### Finding the biaxial strain in the (100) plane that gives Cs2ZnCdO3 (Pc) a target density

For Cs2ZnCdO3 (Pc) we ask which biaxial strain in the (100) plane gives a density of 5.989 g/cm³ within 0.010 g/cm³. The answer comes from a series of SevenNet-l3i5+D3(BJ) calculations carried out in SevenNet. Only 0, +1, +2 and +3 % can be chosen as settings for a run.

The first run, at 0 %, gives 6.085 g/cm³. So far the result is too high. We know that stretching a crystal usually lowers its density, and this tells us which side to move to. The next setting is +2 %, and it gives 5.950 g/cm³.

A straight line through the last two runs reaches the target at about +1.4 %. The nearest setting available is +1 %, and it gives 6.018 g/cm³. Between +1 % and +2 % there is no further setting to try, and neither of them comes within the tolerance of the target, even though 5.989 g/cm³ lies between their results. The closer one is +1 %, giving 6.018 g/cm³. Drawing a straight line between the two results, the target is reached at about +1.4 %.